The target is a maximum atomic spin moment of 2.121 μB for Fe (bcc), to within 0.007 μB. Runs with PBEsol+SOC in VASP at different values of the biaxial strain in the (110) plane are used to locate it. The crystal structures used here had been relaxed beforehand with PBEsol. The calculations are restricted to the following settings: 0, +1, +2 and +3 %.

The initial setting is +1 %, and it gives 2.099 μB. That result is too low. To see which direction raises it, a second run is made at +3 %, giving 2.169 μB. Based on a linear estimate through the last two runs, the target should lie at about +1.6 %. At +2 %, the nearest available setting, the result is 2.135 μB. Between +1 % and +2 % the result passes the target of 2.121 μB, but neither of these neighbouring settings lands within the tolerance. The best available result is 2.135 μB, from +2 %. Linear interpolation places the target at roughly +1.6 %.